Thickness of a film with (11-20) faces and the density of states near the Fermi level of TaWN2 (P-6m2)

This search looked for the thickness of a film with (11-20) faces that brought the density of states near the Fermi level of TaWN2 (P-6m2) to 0.91 states/eV per atom, within 0.03 states/eV per atom, using PBEsol calculations in VASP. The calculations could be set up only at the following settings: 4.3, 5.8, 7.2 and 8.7 Å.

At 7.2 Å, the first result was 0.43 states/eV per atom.

The value fell short of the target, and one run alone gave no direction. A run at 4.3 Å followed and gave 0.91 states/eV per atom. The result matched the target of 0.91 states/eV per atom within the tolerance, and no further runs were made.